The aim is to locate the biaxial strain in its plane for which Zr2Se3S (single layer) has a mean nearest-neighbour distance of 2.6703 Å, accurate to 0.0020 Å, and MACE 0.3.16 calculations at the MACE-MPA-0 level serve this purpose. It should be kept in mind that the available settings are limited to -3, -1.5, 0, +1.5 and +3 %.

A calculation at 0 % provides the starting value of 2.6454 Å. The result so far was too low, and since stretching a crystal usually moves its atoms apart, the next run used +3 %, which gave 2.6704 Å.

This value is within the tolerance of the target, so no further runs were needed, and the search was complete after two runs. Between the calculated settings, exactly 2.6703 Å would correspond to roughly +2.99 %.